Which share of Fe replaced by Pd gives FeCoNi (P3m1) the wanted density

At what share of Fe replaced by Pd does the density of FeCoNi (P3m1) reach 8.80 g/cm³, within 0.09 g/cm³? Calculations with EAM in LAMMPS 22 Jul 2025 answer this. No setting other than 0, 33.3, 66.7 and 100 % is open for a run.

Starting at 0 % gives a value of 8.60 g/cm³.

The search began at the end of the range. That first value was too low. So the remaining settings all lie on one side. Next comes 33.3 %, which gives 9.04 g/cm³.

The results for 0 % and 33.3 % lie on either side of 8.80 g/cm³. These two settings are neighbours, so nothing lies between them. Neither is close enough. 0 % comes closest, with 8.60 g/cm³. Interpolating in a straight line gives about 15 %.